The question is which of these 13 crystals of four elements has a formation energy of -0.7361 eV/atom, within 0.1000 eV/atom. The formation energy is calculated with AM05 in SIESTA 5.4.2, one candidate at a time.

Here is the mean atomic mass for all candidates, which was known beforehand.

| candidate | mean atomic mass (u) |
|---|---|
| Hf2Ti2CN (P2) | 80 |
| InAg9BiSb (P3m1) | 118 |
| ZnCd4Se3S2 (Imm2) | 82 |
| TiTaSi2Ge2 (F222) | 72 |
| BaCaRu2O6 (Imm2) | 48 |
| Sr2NiMoO6 (Fm-3m) | 43 |
| LaYNb2O8 (I-4) | 45 |
| Sr2InAgO4 (P4/mmm) | 58 |
| Mg4ZnCdO6 (P-3m1) | 31 |
| Sc2AlBiO6 (R-3) | 42 |
| CsLiMoO4 (F-43m) | 43 |
| InAg9AuBi (P3m1) | 124 |
| Zn3Hg2Se3S2 (R3m) | 90 |

Earlier results for crystals of four elements show that those with a higher mean atomic mass mostly have a higher formation energy. That guides the choice of the next candidate.

The first candidate is BaCaRu2O6, with a formation energy of -1.8564 eV/atom. Since the value falls short, a candidate with a higher mean atomic mass comes next. That is Hf2Ti2CN (80 u), which gives -1.0573 eV/atom. The straight line through the two most recent results crosses the target at a mean atomic mass of about 93 u. Zn3Hg2Se3S2, at 90 u, is the closest candidate left and gives -0.4305 eV/atom. A linear estimate from the last two points places the target near a mean atomic mass of 85 u. The nearest candidate left is ZnCd4Se3S2 (82 u), which gives -0.5919 eV/atom. No hit this time. The computed values point to a mean atomic mass between 80 u and 82 u for the crystal we are after, and no remaining candidate sits in that range. ZnCd4Se3S2 came closest with -0.5919 eV/atom.